Which of 11 crystals that contain oxygen has a density of 5.658 g/cm³, within 0.200 g/cm³? I calculate the density one candidate at a time with MACE-MPA-0+D3(BJ) in MACE.

Below, I list the known mean atomic mass of every candidate.

| candidate | mean atomic mass (u) |
|---|---|
| YAsO4 (I4_1/amd) | 38.0 |
| Y4AsClO4 (P2/m) | 53.0 |
| CdPb3O4 (P4mm) | 99.8 |
| ZrTiO4 (Pmn2_1) | 33.8 |
| YNbO4 (P2_1) | 41.0 |
| SiPbO4 (Pmn2_1) | 49.9 |
| BaSrZr2O6 (I-42m) | 50.3 |
| LuSc2AlO6 (P-6m2) | 38.8 |
| BaSrPt2O6 (P-6m2) | 71.1 |
| ScNbO4 (Cmmm) | 33.6 |
| Ca2ScNbO6 (P4/mmm) | 31.4 |

Guide for the choice: in earlier results for crystals that contain oxygen, crystals with a higher mean atomic mass have mostly had a higher density. The search begins with SiPbO4, with a density of 7.581 g/cm³. Above the target, so the next candidate should have a lower mean atomic mass. Ca2ScNbO6, at 31.4 u, gives 3.995 g/cm³. A linear estimate places the target at about 40.0 u in mean atomic mass. Among the remaining crystals, YNbO4 (41.0 u) is nearest. Its result is 5.564 g/cm³. That puts it within the tolerance of the target, so this is the crystal sought, found after three runs.